**Finding a crystal with a chosen minimum direct gap among crystals of space group I-4 that contain oxygen**

This part records a search among 10 crystals of space group I-4 that contain oxygen for a minimum direct gap of 1.89 eV, within 0.10 eV. Each candidate was calculated on its own with PBEsol in the unnamed plane-wave code. Earlier calculations give the formation energy for all candidates. I list them below.

| candidate | formation energy (eV/atom) |
|---|---|
| CuAuRe2O8 | -1.09 |
| AlPO4 | -2.69 |
| SnSiO4 | -2.08 |
| NaInRe2O8 | -1.65 |
| LiAuRe2O8 | -1.40 |
| HfGe2SnO8 | -2.15 |
| HfTiGe2O8 | -2.49 |
| KAuRe2O8 | -1.44 |
| ScSbO4 | -2.05 |
| Cd4SiGeO8 | -1.62 |

In my earlier results for crystals of space group I-4 that contain oxygen, those with a higher formation energy mostly have a smaller minimum direct gap. I used this to guide the choice, but only within crystals of space group I-4 that contain oxygen. I started with SnSiO4, whose minimum direct gap came out as 3.54 eV. That is too high, so I moved to a crystal with a higher formation energy: LiAuRe2O8, at -1.40 eV/atom. It gave 1.19 eV. From a linear estimate through the last two results, the target lies near a formation energy of -1.60 eV/atom. The closest remaining candidate is Cd4SiGeO8, at -1.62 eV/atom. It gave 1.36 eV. That is too low, so I moved to a crystal with a lower formation energy: NaInRe2O8, at -1.65 eV/atom. It gave 2.00 eV. The search ended with no crystal found. From the rule I followed and the values collected so far, I expected the formation energy of the wanted crystal to fall between -1.65 eV/atom and -1.62 eV/atom. No candidate left untried has a formation energy in that interval. Of the crystals I did compute, NaInRe2O8 came closest, with 2.00 eV.